### A search among crystals of space group Amm2 for a chosen density of states near the Fermi level

Goal: a density of states near the Fermi level of 0.57 states/eV per atom, to within 0.01 states/eV per atom. The candidates are 9 crystals of space group Amm2. PBE calculations in GPAW are run for one at a time. Structure relaxation was done separately, with r2SCAN. The table lists the known mean atomic mass of each candidate:

| candidate | mean atomic mass (u) |
|---|---|
| ZrNbGe2O6 | 43 |
| Ta2Ru3MoSi3 | 94 |
| IrMoO5 | 53 |
| Nb2Al3CuRu4 | 73 |
| KScNb2O6 | 37 |
| Ti2TaPd3Si3 | 76 |
| WMoO5 | 51 |
| TiWSi4 | 57 |
| NbWSi4 | 65 |

A rule from earlier results applies to crystals of space group Amm2. Those with a higher mean atomic mass mostly have a higher density of states near the Fermi level. So the mean atomic mass guides the choice.

The search begins with KScNb2O6. It gives 0.33 states/eV per atom. That is too low. So a crystal with a higher mean atomic mass comes next: NbWSi4, whose mean atomic mass is 65 u. It gives 0.57 states/eV per atom. That is close enough to 0.57 states/eV per atom. The search ends after two runs.